Finding a target density among crystals that contain phosphorus

Goal: among 8 crystals that contain phosphorus, one with a density of 3.686 g/cm³, within 0.080 g/cm³. I run rVV10 in the unnamed code on the candidates one after the other.

The mean atomic mass is already known for every candidate and is listed below.

```
candidate  structure  mean atomic mass (u)
CoPS3           C2/m                    37
ScB3P4          Amm2                    25
Ga3B5P2N6       P3m1                    26
YInP2         P4/mmm                    66
PH2SeC8F3        P-1                    18
PH2C8SF3         P-1                    15
AlBPN           P3m1                    21
GaB2Sb2P        Amm2                    61
```

For crystals that contain phosphorus, earlier results suggest that when the mean atomic mass is higher, the density is mostly higher as well. That guides my next pick.

For AlBPN, the first candidate, the result is 2.698 g/cm³. The result is below the target, so I picked CoPS3, with a higher mean atomic mass of 37 u. Result: 3.422 g/cm³. That is too low, so next is a crystal with a higher mean atomic mass: GaB2Sb2P, at 61 u. It gives 4.308 g/cm³. Stopping the search. By the guiding rule and what I have computed, the mean atomic mass of the crystal I am after should sit between 37 u and 61 u. None of the remaining candidates lies there. Closest so far: CoPS3, at 3.422 g/cm³.